Goal: among 9 crystals of space group R-3, find one with a minimum direct gap of 6.88 eV (tolerance 0.10 eV). Each candidate is calculated separately in the unnamed plane-wave code at the r2SCAN+rVV10 level.

Listed below is the mean atomic mass of every candidate, known in advance.

| candidate | mean atomic mass (u) |
|---|---|
| In2O3 | 55.53 |
| ZrZnO3 | 40.92 |
| La2TiPbO6 | 62.89 |
| MgGeO3 | 28.99 |
| SiSbTe3 | 106.53 |
| Al2O3 | 20.39 |
| Y2ZnNiO6 | 39.79 |
| Li2TaNbO6 | 38.37 |
| LiNbO3 | 29.57 |

Choice of candidate uses a trend from earlier results: among crystals of space group R-3, those with a higher mean atomic mass mostly have a smaller minimum direct gap.

1. The first calculation, for La2TiPbO6, gives 2.37 eV.
2. The result is below target. Next comes Al2O3, whose mean atomic mass is lower at 20.39 u, and it gives 6.92 eV.

It meets the target of 6.88 eV. This is the crystal sought.